**Mn3Sn (P6_3/mmc): adjusting pressure to reach a prescribed mean nearest-neighbour distance**

The aim is to find the pressure at which the mean nearest-neighbour distance of Mn3Sn (P6_3/mmc) reaches 2.5293 Å, within 0.0009 Å. This is determined by a series of rVV10 calculations in the unnamed plane-wave code. Calculations are available only at the following settings: 0, 2, 4 and 6 GPa.

The search begins at 0 GPa, where the result is 2.5416 Å. The result up to this point is too high. Given that pressure usually brings the atoms closer together, the setting 2 GPa is examined next. It gives 2.5353 Å. The last two results, joined by a straight line, point to about 3.9 GPa. Calculation at the nearest available setting, 4 GPa, returns 2.5293 Å. This value satisfies the tolerance, and the search therefore ends.